Among 12 crystals that contain tantalum, I looked for one with a Debye temperature of 302 K (within 10 K), calculating candidates one by one with SevenNet-0 in SevenNet.

The table below gives the mean nearest-neighbour distance of the candidates, taken from earlier calculations.

```json
[
  {"candidate": "TaNbB2O8 (Pmma)", "mean nearest-neighbour distance (Å)": 1.58},
  {"candidate": "ZrHfTa2O8 (Pm)", "mean nearest-neighbour distance (Å)": 2.05},
  {"candidate": "Ta2Nb3C2N3 (Amm2)", "mean nearest-neighbour distance (Å)": 2.25},
  {"candidate": "ScTaO4 (Pc)", "mean nearest-neighbour distance (Å)": 2.00},
  {"candidate": "Zr2TaWSi4 (Pm)", "mean nearest-neighbour distance (Å)": 2.57},
  {"candidate": "Ta3NbCr2C6 (P3)", "mean nearest-neighbour distance (Å)": 2.05},
  {"candidate": "TaMoN2 (P-3m1)", "mean nearest-neighbour distance (Å)": 2.21},
  {"candidate": "TaRhRu2 (P4/mmm)", "mean nearest-neighbour distance (Å)": 2.75},
  {"candidate": "Ta3AgW4 (Pm)", "mean nearest-neighbour distance (Å)": 2.74},
  {"candidate": "TaNbW2 (Heusler)", "mean nearest-neighbour distance (Å)": 2.81},
  {"candidate": "Ta3Al3C5 (P6_3/mmc)", "mean nearest-neighbour distance (Å)": 2.07},
  {"candidate": "TiTaCo9W (P4mm)", "mean nearest-neighbour distance (Å)": 2.53}
]
```

For crystals that contain tantalum, previous results indicate that the mean nearest-neighbour distance and the Debye temperature tend to move in opposite directions: where the mean nearest-neighbour distance is larger, the Debye temperature is mostly lower. This informs the order of candidates.

The calculation for Ta3Al3C5, the first candidate, gives 487 K.

The value is too high. Moving to a larger mean nearest-neighbour distance, the next candidate was TiTaCo9W, with 2.53 Å, and it gave 348 K.

A linear estimate from the last two points places the target near a mean nearest-neighbour distance of 2.68 Å. The closest remaining candidate is Ta3AgW4, at 2.74 Å, which yielded 199 K.

A linear estimate from the last two results points to a mean nearest-neighbour distance near 2.59 Å. The closest remaining candidate is Zr2TaWSi4, at 2.57 Å, which gives 328 K.

After four runs, the search has not found a suitable crystal. The results and the guiding rule place the wanted mean nearest-neighbour distance between 2.57 Å and 2.74 Å, yet no candidate left to try lies in that interval. The nearest value came from Zr2TaWSi4, with 328 K.